Finding a crystal with a chosen formation energy among crystals that contain oxygen

Target: a formation energy of -1.4563 eV/atom, within 0.0400 eV/atom. Candidates: 8 crystals that contain oxygen. I calculate them one by one with PBE+D3(BJ), in SIESTA 5.4.2. Each candidate with its known mean atomic mass:

<table>
<tr><th>candidate</th><th>structure</th><th>mean atomic mass (u)</th></tr>
<tr><td>LuAl2GaO6</td><td>C2/m</td><td>39.5</td></tr>
<tr><td>Cd2SiGeO6</td><td>R3</td><td>42.2</td></tr>
<tr><td>Li2O</td><td>antifluorite</td><td>10.0</td></tr>
<tr><td>MgZnO2</td><td>R-3m</td><td>30.4</td></tr>
<tr><td>Cs4AgAu3O4</td><td>Fmm2</td><td>107.9</td></tr>
<tr><td>Zn2Cd2GeSnO8</td><td>Pmm2</td><td>48.2</td></tr>
<tr><td>GaInO3</td><td>R-3</td><td>46.5</td></tr>
<tr><td>ZnSn3O4</td><td>Pmm2</td><td>60.7</td></tr>
</table>

Among crystals that contain oxygen, a higher mean atomic mass has mostly gone with a higher formation energy in earlier results. This guides my choice.

First candidate: Cd2SiGeO6. Result: -1.7485 eV/atom. Too low a result was obtained, and the next candidate, ZnSn3O4, was picked for its higher mean atomic mass of 60.7 u. Its result is -1.2440 eV/atom. The last two results, joined by a straight line, point to a mean atomic mass of about 52.9 u. I pick Zn2Cd2GeSnO8, at 48.2 u, and get -1.4288 eV/atom. The search ends with Zn2Cd2GeSnO8: -1.4288 eV/atom.